Problem: which of 11 crystals that contain tin has a maximum zone-centre phonon frequency without LO shift of 811.0 cm⁻¹, within 5.0 cm⁻¹? The maximum zone-centre phonon frequency without LO shift is calculated with rigid-ion Morse in LAMMPS, one candidate at a time.

The table below gives the known mean atomic mass of each candidate.

```
candidate             mean atomic mass (u)
ZnSnO3 (Amm2)                        46.42
SrCaZrSnO6 (P4mm)                    43.36
Mg2GeSn2O8 (C2/m)                    37.43
BaAl2SnO6 (R32)                      40.60
BaSrTiSnO6 (Pmmm)                    48.75
BaCaSn2O6 (P4mm)                     51.08
SiGeSn2O8 (I-4)                      38.84
Li2Sn2O5 (Ccc2)                      36.81
Mg4GeSnO8 (P3m1)                     29.75
Sr2MgSn2O7 (P-42_1m)                 45.75
TiGe2SnO8 (Cmm2)                     36.65
```

For crystals that contain tin, earlier results indicate that the maximum zone-centre phonon frequency without LO shift is mostly lower where the mean atomic mass is higher. The choice of candidates follows this trend.

BaCaSn2O6 is calculated first and gives 797.7 cm⁻¹. The last result is too low, so the next candidate has a lower mean atomic mass: BaSrTiSnO6, with 48.75 u. It gives 751.4 cm⁻¹. The result for BaSrTiSnO6 moved away from the target, against the rule of thumb. The mean atomic mass is therefore not all that counts. The search continues. Since the value is below the target, we move to a lower mean atomic mass and take BaAl2SnO6, whose mean atomic mass is 40.60 u. The result is 847.5 cm⁻¹. From the last two results, a straight line places the target near a mean atomic mass of 43.70 u. Nearest among those left: SrCaZrSnO6 (43.36 u). Result: 950.7 cm⁻¹. For SrCaZrSnO6, the value moved away from the target. This shows that the mean atomic mass is not the only factor. We continue. Since the value exceeds the target, we move to a higher mean atomic mass and take ZnSnO3, whose mean atomic mass is 46.42 u. The result is 813.4 cm⁻¹. The tolerance is met, and the search ends with this crystal.